**Finding the biaxial strain in the plane normal to [001] that gives TiN (rock salt) the pressure we want**

We run the unnamed code with PBE on TiN (rock salt) and change the biaxial strain in the plane normal to [001] until the pressure lands on 27.7 GPa, within 0.3 GPa. Here the calculations cover -4.81, -4.72, -4.61 and +1.2 % and no other settings.

The first run, at +1.2 %, gives -4.8 GPa. Right now we are too low. Here the physics helps: stretching a crystal lowers the pressure in it. That points us to -4.61 %, which gives 27.0 GPa. A straight line through the last two runs hits the target at about -4.738 %. The nearest setting we can use is -4.72 %, and it gives 27.8 GPa. We now hit 27.7 GPa within the tolerance, which finishes the search after three runs.